# Finding the strain along [100] under uniaxial stress at which In2Si2O7 (C2/m) reaches a set uniaxial stress

Sought is the strain along [100] under uniaxial stress that brings the uniaxial stress of In2Si2O7 (C2/m) to -2.304 GPa, to within 0.400 GPa, as calculated with PBEsol in VASP 6.6.1. At settings other than -2.4, -1.2, +1.2 and +2.4 %, no runs are possible.

The first run, at +1.2 %, gives 2.250 GPa.

So far the result is too high, and more stretching needs more tensile stress. This points to -1.2 % as the next setting. It gives -2.265 GPa.

That result is close enough to the target of -2.304 GPa, and the search stops after two runs.